# Finding the biaxial strain in its plane that gives Bi2Se3 (single layer) a chosen electron affinity

This section searches for the biaxial strain in its plane that brings the electron affinity of Bi2Se3 (single layer) to 4.67 eV, to within 0.01 eV, using PBEsol calculations in VASP. Calculations can be run only at the settings 0, +0.8, +1.6 and +3.2 %, so the answer has to be taken from among these values.

A first run is made at 0 %. It gives 4.51 eV.

The search began at the edge of the available settings, where the result came out too low. This leaves one direction open, and the run with +1.6 % gives 4.67 eV.

Since this falls within the tolerance, the search is complete after two runs.